The goal is a volume per atom of 22.037 Å³ for Si (diamond), within 0.100 Å³. We look for the share of Si replaced by Ge that gives it. The runs use r2SCAN in the unnamed plane-wave code. There are runs at 0, 25, 50, 75 and 100 %. Those are the only settings we can use.

We start at 0 %. The result is 20.172 Å³.

At the extreme setting used first, the computed value is too low. The remaining settings lie on a single side, and 50 % is taken next. It gives 21.314 Å³.

The last two runs define a straight line. That line reaches the target around 82 %. So we go to 75 %, which gives 22.042 Å³.

That is close enough to the target. The search took three runs.